The task is to tune the pressure for AlNi3 (Cu3Au type) until its volume per atom is 10.602 Å³, give or take 0.040 Å³. Each run is an EAM calculation in LAMMPS. The setting is limited to a fixed set. It can take 0, 4, 8, 12 and 16 GPa, and nothing in between.

Starting at 4 GPa gives 10.800 Å³. So far the value is too high. Physics helps here: pressure lowers the volume per atom. The next run therefore uses 8 GPa and gives 10.579 Å³. Close enough. The search stops after two runs. To hit 10.602 Å³ exactly, the setting would be about 7.58 GPa. This is an interpolation between the runs.